This memo tracks a search: for CsI (rock salt), what biaxial strain in the (001) plane brings the density to 3.465 g/cm³ within 0.020 g/cm³? Each run uses r2SCAN in VASP. The choice is restricted to the settings we can actually run, which are -3, -1.5, 0, +1.5 and +3 %.

First up is -3 %, giving 3.856 g/cm³.
So far the result is too high. We know that stretching a crystal usually lowers its density, so that points to 0 % as the next setting. It gives 3.649 g/cm³.
From the last two runs, a linear estimate lands at about +2.7 %. The closest setting we can use is +3 %. Result: 3.459 g/cm³.
That is inside the tolerance, so the search stops here after three runs.